Using PBE in Quantum ESPRESSO 7.5, we calculate the density of 12 crystals that contain nitrogen one by one until we find a value within 0.10 g/cm³ of 4.95 g/cm³.

The table below gives the known mean atomic mass of each candidate.

<table>
<tr><th>candidate</th><th>structure</th><th>mean atomic mass (u)</th></tr>
<tr><td>Ti2PN</td><td>R-3m</td><td>35.2</td></tr>
<tr><td>Zr3TiN4</td><td>Pm-3m</td><td>47.2</td></tr>
<tr><td>LuN</td><td>P4/nmm</td><td>94.5</td></tr>
<tr><td>Zr2Nb6C3N5</td><td>P3m1</td><td>52.9</td></tr>
<tr><td>Sc4InN5</td><td>I4/m</td><td>36.5</td></tr>
<tr><td>Ga4AsN3</td><td>P-43m</td><td>49.5</td></tr>
<tr><td>Y4AlGaN6</td><td>P-3m1</td><td>44.7</td></tr>
<tr><td>Sc6InN7</td><td>R-3m</td><td>34.5</td></tr>
<tr><td>NaH2N</td><td>Fddd</td><td>9.8</td></tr>
<tr><td>Al2In4P3N3</td><td>Cm</td><td>54.0</td></tr>
<tr><td>SrZnNF</td><td>P4/nmm</td><td>46.5</td></tr>
<tr><td>YSc2InN4</td><td>P2/m</td><td>43.7</td></tr>
</table>

We rely on a trend seen earlier for crystals that contain nitrogen: where the mean atomic mass is higher, the density is mostly higher as well. This helps decide which candidate comes next. Starting with Zr2Nb6C3N5, we obtain 7.49 g/cm³. That is above the target, so the next candidate should have a lower mean atomic mass: Sc6InN7, whose mean atomic mass is 34.5 u. It gives 4.90 g/cm³. This crystal falls within the tolerance of the target, so the search ends with it.